To locate the biaxial strain in its plane at which GeSe (single layer) attains a maximum zone-centre phonon frequency without LO shift of 232.2 cm⁻¹ within 0.8 cm⁻¹, we performed PET-OMAD-S calculations in UPET at several settings. Runs are available at -2, -1, 0, +1 and +2 % and at no other setting.

Starting at +2 %, we obtain 235.8 cm⁻¹. The extreme setting used in the first run produced a value that was too high, which leaves only one side of the range open. The run with +1 % follows and gives 232.7 cm⁻¹. The result therefore agrees with the target of 232.2 cm⁻¹ within the tolerance, and no further runs are needed.